Among 9 crystals that contain copper, we look for one with a mean nearest-neighbour distance of 2.33 Å, to within 0.03 Å. Each candidate is calculated in turn, with LDA in VASP.

The mean atomic mass is already known for every candidate, as listed below.

```
candidate  structure  mean atomic mass (u)
GaCo2CuO4       C2/m                  39.4
Al4CoCu         I422                  38.4
Cu2SnS3           Cc                  57.0
AlCu2BSe4        I-4                  60.1
Nb3Co2Cu      P4/mmm                  76.7
GaCuSe2       Pmn2_1                  72.8
BaCuP       P6_3/mmc                  77.3
NiCuRu2         P3m1                  81.1
CuScO2        P4/mmm                  35.1
```

The choice is guided by earlier results for crystals that contain copper, in which those with a higher mean atomic mass mostly have a larger mean nearest-neighbour distance.

Starting with CuScO2, we get 2.00 Å. The value is too low. Going to a higher mean atomic mass, the next candidate is Cu2SnS3 at 57.0 u, giving 2.27 Å. The last two results, joined by a straight line, suggest a mean atomic mass of about 61.9 u. Nearest among the rest is AlCu2BSe4 with 60.1 u, and it comes out at 2.18 Å. Contrary to the tendency, the result for AlCu2BSe4 moves away from the target. Other factors besides the mean atomic mass matter, and we go on. Since the result is below the target, we pick GaCuSe2, with a higher mean atomic mass of 72.8 u. Result: 2.35 Å. Close enough to 2.33 Å. This crystal is the one we were after.